We search 12 crystals of space group Pm for a band gap of 3.13 eV, within 0.10 eV, and calculate the band gap for one candidate at a time with revPBE in GPAW. We first relax all structures with PBEsol and then carry out the calculations on them.

For every candidate, the mean atomic mass is already known. The table shows these values.

```
candidate      mean atomic mass (u)
NaLaZn2Cd2P4                   64.1
BaCaZr2O6                      45.6
Al2In4AsP5                     61.9
TiCoNi2Ge4                     64.3
HfSi2GeSn2N8                   46.9
Al2GaInO6                      33.5
Ga5Sb2AsP2                     72.9
Zn8Cd2TeSeS8                   60.5
ScAl4Ga2InO12                  30.0
AlIn3N4                        53.4
ZrTiSiGe                       60.0
HfSi4GeN8                      34.0
```

To choose the next candidate, I rely on earlier results for crystals of space group Pm: those with a higher mean atomic mass mostly have a smaller band gap.

For the first candidate, ZrTiSiGe, we obtain 0.00 eV. To raise the result, we look for a crystal with a lower mean atomic mass. ScAl4Ga2InO12, at 30.0 u, gives 3.06 eV. The result falls within the tolerance, so this is the crystal the search is after.